The target is a minimum direct gap of 1.1 eV with a tolerance of 0.1 eV, among 8 crystals of space group R-3m. Calculations use PBEsol in VASP 6.6.1, one candidate at a time.

Earlier calculations give the formation energy of each candidate:

```
candidate  formation energy (eV/atom)
BP                            -0.3373
SrMgS2                        -1.7750
Cs2ZnS2O6                     -1.6275
SrCaI2F2                      -2.7464
GaP                           -0.2779
SrCaF4                        -3.9517
Sn2SeS3                       -0.4240
Y6ScInN8                      -1.6420
```

Earlier calculations on crystals of space group R-3m show formation energies and minimum direct gaps mostly moving in opposite directions: a higher formation energy tends to come with a smaller minimum direct gap. The search relies on this.

The first candidate is BP, with a minimum direct gap of 2.3 eV.

The last result is above the target, so GaP follows, whose formation energy of -0.2779 eV/atom is higher. It yields 1.1 eV.

That matches the target of 1.1 eV, and the search among the crystals stops here.